We look for a mean nearest-neighbour distance of 1.9831 Å, within 0.0100 Å, among 12 crystals of space group P3m1 that contain nitrogen. Each candidate gets its own PET-MAD-S 1.6+D3(BJ) calculation in UPET. For guidance, here is the known mean atomic mass of each candidate:

| candidate | mean atomic mass (u) |
|---|---|
| YAlInN3 | 45 |
| AlGaInN3 | 42 |
| AlGa2In3N6 | 50 |
| AlBPN | 21 |
| Al5GaN6 | 24 |
| Al2GaN3 | 28 |
| GaAl3N4 | 26 |
| Ga2PN | 46 |
| Ga3InN4 | 48 |
| YScAlN3 | 34 |
| Al2InP2N | 41 |
| GaAlN2 | 31 |

We rely on a trend seen in crystals of space group P3m1 that contain nitrogen. There, the mean nearest-neighbour distance is mostly larger when the mean atomic mass is higher. The trend applies only to crystals of space group P3m1 that contain nitrogen.

1. First comes GaAl3N4. The calculated mean nearest-neighbour distance is 1.8939 Å.
2. Since the result is too low, the next choice is YScAlN3, with a higher mean atomic mass of 34 u. The calculation gives 2.2074 Å.
3. A straight line through the two latest results hits the target at a mean atomic mass of roughly 28 u. The best match left is Al2GaN3 with 28 u. Its value is 1.8982 Å.
4. The last two results, joined by a straight line, suggest a mean atomic mass of about 30 u. Next is GaAlN2, whose mean atomic mass of 31 u comes nearest. It gives 1.9040 Å.

The range from 31 u to 34 u is where the wanted mean atomic mass should lie. That range follows from the results so far and the rule that guided the search. It contains no untried candidate. The closest result was 1.9040 Å, for GaAlN2. The search ends here without a match.